**Pressure required for a given change in volume per atom of NiSi2 (fluorite)**

Target: a change in volume per atom of -4.2 % for NiSi2 (fluorite), within 0.3 %. Variable: pressure. Method: PET-MAD-S 1.6 in UPET. The available settings are restricted to 4, 8, 12 and 16 GPa.

A first calculation at 12 GPa gives -6.0 %. This is below the target. One run does not show which direction raises the value, so a second run is made at 8 GPa. It gives -4.2 %. This is within the tolerance of the target, and the search stops after two runs.